Among 12 crystals of space group P6_3/mmc, one with a density of states near the Fermi level of 0.83 states/eV per atom is wanted. Results within 0.04 states/eV per atom count as a match. The density of states near the Fermi level comes from WC calculations in Quantum ESPRESSO 7.5, done for one candidate after another. The atomic positions and cells were relaxed with r2SCAN beforehand. Each candidate has a known mean atomic mass. These values are given below.

\begin{tabular}{lr}
\hline
candidate & mean atomic mass (u) \\
\hline
Sn & 118.7 \\
Pt2Si & 139.4 \\
Sc2Ga & 53.2 \\
Co2Si & 48.7 \\
Ni2Si & 48.5 \\
Sc2Al & 39.0 \\
Mo2AlN & 58.2 \\
Pt3Sn & 176.0 \\
Ba3LiN & 86.6 \\
Au3Sn & 177.4 \\
Ru2Si & 76.7 \\
Ni3Sn & 73.7 \\
\hline
\end{tabular}

The choice of candidate follows earlier results. For crystals of space group P6_3/mmc, the density of states near the Fermi level mostly falls as the mean atomic mass rises.

The first candidate is Mo2AlN. Its density of states near the Fermi level comes out as 0.76 states/eV per atom. Since the value is too low, the search moves to a lower mean atomic mass. The next candidate is Co2Si, with 48.7 u. It gives 0.84 states/eV per atom. This crystal meets the target. No further candidates need to be checked.